For Nb3Ni4WSi4 (Pm), the biaxial strain in the (001) plane giving a volume per atom of 12.482 Å³, with a tolerance of 0.020 Å³, was searched for. The calculations were carried out at the LDA level using SIESTA. For this search, computations are limited to the settings -2.4, -1.6, -0.8 and 0 %.

The search was started at 0 %. The result was 12.789 Å³. So far the result is too high. It is known that stretching a crystal usually gives it more volume. Accordingly, −0.8 % is chosen as the next setting, and 12.681 Å³ is obtained. According to a straight line through the last two runs, the target lies at about −2.27 %. The closest setting available, −2.4 %, gave 12.475 Å³. The target of 12.482 Å³ is thus met within the tolerance, and the search is ended after three runs.